I looked for the biaxial strain in the (0001) plane at which InSe (P-6m2) has a minimum direct gap of 1.373 eV, within 0.060 eV. The runs used HSE03 in VASP. All crystal structures come from an earlier relaxation with PBE+D3(BJ). Keep in mind that the settings are limited to -3, -1.5, 0 and +1.5 %.

First I tried 0 %. The result was 0.895 eV.

The value was too low. With one point I didn't know the direction, so I tried -3 %. That gave 1.474 eV.

-3 % and 0 % give results on either side of the target. So I went to -1.5 % in between, which gave 1.188 eV.

The search ends without a match. The target of 1.373 eV lies between the results for -3 % and -1.5 %, which are neighbouring settings. Both miss the tolerance. -3 % comes closest, with 1.474 eV. A line between the two points gives about -2.5 %.